Which of 10 crystals of space group Pm that contain nitrogen had a maximum zone-centre phonon frequency without LO shift of 762.38 cm⁻¹, within 20.00 cm⁻¹? We calculated one candidate after another with PBE in the unnamed code. The mean nearest-neighbour distance of each candidate was known from earlier calculations:

| candidate | mean nearest-neighbour distance (Å) |
|---|---|
| Si3Ge2SnN8 | 1.79 |
| TaNb3N4 | 2.05 |
| ZrSi4GeN8 | 1.77 |
| Al3InN4 | 1.93 |
| AlGa2As2N | 2.18 |
| AlGaPN | 2.06 |
| YAlGa2N4 | 1.96 |
| V3Bi3N8 | 1.94 |
| HfGe5N8 | 1.87 |
| ScAlGa2N4 | 1.95 |

Among crystals of space group Pm that contain nitrogen, earlier results had shown that the maximum zone-centre phonon frequency without LO shift was mostly lower where the mean nearest-neighbour distance was larger. We used this to pick candidates. The maximum zone-centre phonon frequency without LO shift of ScAlGa2N4, the first candidate, was 678.32 cm⁻¹. To bring the value up, we picked HfGe5N8, with a smaller mean nearest-neighbour distance of 1.87 Å, and obtained 916.76 cm⁻¹. The linear estimate pointed to a mean nearest-neighbour distance of about 1.92 Å. Among the remaining candidates, Al3InN4 was nearest with 1.93 Å, and it gave 754.46 cm⁻¹. This crystal was the one sought, which ended the search.